The minimum direct gap of crystals of two elements: finding a match to a target

Among 12 crystals of two elements, one with a minimum direct gap of 2.8 eV, within 0.1 eV, is sought. Candidates are calculated one at a time with PBEsol in CP2K. Earlier calculations supply the following values of formation energy:

```
candidate,structure,formation energy (eV/atom)
SnO2,P6_222,-1.0407
GaN,NiAs type,-0.0133
TiO2,P6_422,-2.9985
TiO2,Fd-3m,-2.9823
GaN,rock salt,-0.1517
CeO2,fluorite,-3.4640
MgO,Pm-3n,-2.4685
CdF2,fluorite,-2.1458
CeO2,rutile,-3.2724
ZnS,R3m,-0.8088
CdTe2,Pa-3,-0.1604
GeTe,rock salt,-0.1283
```

The choice is guided by earlier results for crystals of two elements: where the formation energy is higher, values of minimum direct gap are mostly lower.

1. The search starts with SnO2: 1.7 eV.
2. The value is too low, so MgO is tried next for its lower formation energy of -2.4685 eV/atom. It gives 2.9 eV.

Being close enough to 2.8 eV, this crystal ends the search.